Which of 10 crystals that contain silicon has a Young's modulus of 98 GPa, to within 10 GPa? The Young's modulus is calculated with PET-OMAD-S in UPET, one candidate at a time. Values of formation energy for the candidates come from earlier calculations and are given below.

| candidate | formation energy (eV/atom) |
|---|---|
| Ti3NbSi2Ge2 (Pmm2) | -0.50 |
| ZrSi5Ge5C (Cm) | 0.05 |
| TiNbSi3Ge (C2) | -0.61 |
| W3MoSi8 (P2/m) | -0.48 |
| SiGe11 (Cm) | 0.00 |
| Si3Ge6SnPb2 (Cm) | 0.16 |
| Si3Sn (P3m1) | 0.13 |
| TaW3Si8 (Cmmm) | -0.45 |
| Pt4Si3Ge (Pmc2_1) | -0.68 |
| Si5Ge3PbC3 (P3m1) | 0.45 |

Earlier results suggest a rule for crystals that contain silicon. Those with a higher formation energy mostly show a lower Young's modulus, and the next candidate is picked accordingly.

The search starts with TiNbSi3Ge, whose Young's modulus comes out at 262 GPa.

Above the target, so the search moves to a higher formation energy. SiGe11, with 0.00 eV/atom, gives 101 GPa.

The crystal matches the target of 98 GPa, so no further crystals need checking.